### Picking one of the crystals that contain silicon by its density

We look for a density of 9.4 g/cm³, within 0.2 g/cm³, among 12 crystals that contain silicon. The density is calculated with MACE-MPA-0 in MACE, one candidate at a time. The mean atomic mass is already known for every candidate. Here it is:

| candidate | structure | mean atomic mass (u) |
|---|---|---|
| ScNbSi4 | I4/mmm | 41.70 |
| Hf4WSi5 | R-3m | 103.82 |
| Ti3PtSi4 | Pm | 56.38 |
| LiSiPb | P6_3/mmc | 80.74 |
| Fe3Ni6Si2Ge | P-3m1 | 54.04 |
| TiPtSiGe | Pmn2_1 | 85.92 |
| SiSn | P-3m1 | 73.40 |
| NbNiSi | half-Heusler | 59.89 |
| La4MnFeRu2Si4 | I-42m | 81.74 |
| Zr2WMoSi8 | C222 | 57.24 |
| Pt2SiGe | Pmc2_1 | 122.72 |
| Si2Ge2SN4O | Cm | 30.55 |

We can lean on earlier results for crystals that contain silicon. In those, crystals with a higher mean atomic mass mostly had a higher density. The choice follows this trend. Our first calculation is for Ti3PtSi4. It gives 6.4 g/cm³. We are below the target. So we look for a higher mean atomic mass. La4MnFeRu2Si4, at 81.74 u, gives 6.4 g/cm³. The result is too low. We move to a higher mean atomic mass and take Pt2SiGe (122.72 u). It gives 12.8 g/cm³. Draw a straight line through the last two results. It reaches the target near a mean atomic mass of 100.95 u. The closest remaining candidate is Hf4WSi5 (103.82 u), and it gives 9.4 g/cm³. Hf4WSi5 gives 9.4 g/cm³. That meets the target of 9.4 g/cm³. It took four runs.